Task: find which of 8 crystals of space group P-3m1 has an elastic constant C11 of 190.5 GPa within 20.0 GPa, calculating the elastic constant C11 with PBEsol in VASP for one candidate at a time. From earlier calculations, the candidates have the following mean nearest-neighbour distances.

<table>
<tr><th>candidate</th><th>mean nearest-neighbour distance (Å)</th></tr>
<tr><td>Rb2AgI3</td><td>3.333</td></tr>
<tr><td>SrAl2H2</td><td>1.909</td></tr>
<tr><td>HfTa2C3</td><td>2.237</td></tr>
<tr><td>SrMg2Si2</td><td>2.798</td></tr>
<tr><td>Y3Sc2InN6</td><td>2.331</td></tr>
<tr><td>Hf2TaC3</td><td>2.260</td></tr>
<tr><td>ScAl2InO6</td><td>1.925</td></tr>
<tr><td>BaSr2O3</td><td>2.609</td></tr>
</table>

The choice is guided by earlier results for crystals of space group P-3m1: a larger mean nearest-neighbour distance mostly means a lower elastic constant C11.

First: SrMg2Si2, giving 52.3 GPa.

Below the target, so a smaller mean nearest-neighbour distance is needed: BaSr2O3, at 2.609 Å, gives 150.3 GPa.

Too low, hence Y3Sc2InN6, with mean nearest-neighbour distance 2.331 Å, which is smaller. It gives 355.9 GPa.

The search closes without a find. Between 2.331 Å and 2.609 Å, where the results and the guiding rule put the mean nearest-neighbour distance of the wanted crystal, there is no untried candidate. Of all results, the one for BaSr2O3 came closest, at 150.3 GPa.